Here the question is which of 11 crystals of four elements has an elastic constant C13 of 90.7 GPa, within 4.0 GPa. To answer it, I calculate the elastic constant C13 with vdW-DF-cx in SIESTA, one crystal at a time. The table shows the formation energy of the candidates, taken from earlier calculations.

```
candidate    structure  formation energy (eV/atom)
Al3CuP2Se2       P-4m2                     −0.5848
Li2TaSbO6           R3                     −2.2457
RbSr3AsSe2      P4/mmm                     −1.4414
Sc2AlInN4       P4/mmm                     −1.4784
Sc2AlGaN4       P4/mmm                     −1.5673
YPbPTe          P4/mmm                     −0.7838
SrCdSnH2          P3m1                     −0.4021
Ga3InTe2Se2       P3m1                     −0.4225
ZnPbSeS            R3m                     −0.6370
CdHgSeS           P3m1                     −0.4855
Cd2HgSeS2         P3m1                     −0.5292
```

Within crystals of four elements, the earlier data show that a higher formation energy usually means a lower elastic constant C13. This guides which crystal I look at next.

My first calculation is for Al3CuP2Se2, and it gives 60.5 GPa. That is too low, so I turn to a crystal with a lower formation energy: RbSr3AsSe2, whose formation energy is −1.4414 eV/atom. It gives 9.4 GPa. The result for RbSr3AsSe2 moved away from the target, against the rule of thumb, so the formation energy is not all that counts. I carry on with the search. Since the value is too low, I choose a crystal with a lower formation energy, namely Li2TaSbO6 at −2.2457 eV/atom. Its result is 89.3 GPa. This crystal meets the requirement, so no further candidates need to be checked.